**Determination of the pressure that sets the volume per atom of Co2NiSi6 (P-3m1)**

This search looks for the pressure that gives Co2NiSi6 (P-3m1) a volume per atom of 12.32 Å³, allowing 0.04 Å³. All runs are done in Quantum ESPRESSO with PBEsol. The available settings are restricted to 0, 4, 8, 12 and 16 GPa.

A first calculation at 0 GPa gives 12.56 Å³.

So far the result is too high. It is known that pressure lowers the volume per atom. The next setting is therefore 4 GPa, and it yields 12.34 Å³. The result matches 12.32 Å³ within the tolerance. The search ends here.